Which of 8 crystals of space group P4_2/nmc had a minimum direct gap of 0.938 eV, within 0.100 eV? To find out, we calculated the minimum direct gap of one candidate at a time, using PBE in VASP 6.6.1.

For each candidate, the volume per atom was available from earlier calculations, and we gathered these values into the table below.

<table>
<tr><th>candidate</th><th>volume per atom (Å³)</th></tr>
<tr><td>Li6HgO4</td><td>10.4</td></tr>
<tr><td>ZrS2</td><td>20.8</td></tr>
<tr><td>Li6ZnO4</td><td>9.2</td></tr>
<tr><td>ZrSe2</td><td>24.3</td></tr>
<tr><td>HfO2</td><td>11.2</td></tr>
<tr><td>SnO2</td><td>11.9</td></tr>
<tr><td>ZrO2</td><td>11.6</td></tr>
<tr><td>Li6CdO4</td><td>10.1</td></tr>
</table>

Our choice was guided by earlier results for crystals of space group P4_2/nmc. In those, a larger volume per atom had mostly come with a smaller minimum direct gap.

1. As the first candidate we took Li6CdO4. The result was 2.757 eV.
2. Too high. We moved to a crystal with a larger volume per atom and chose ZrS2, at 20.8 Å³. Its result was 0.907 eV.

That was close enough, and we had found the crystal we were after.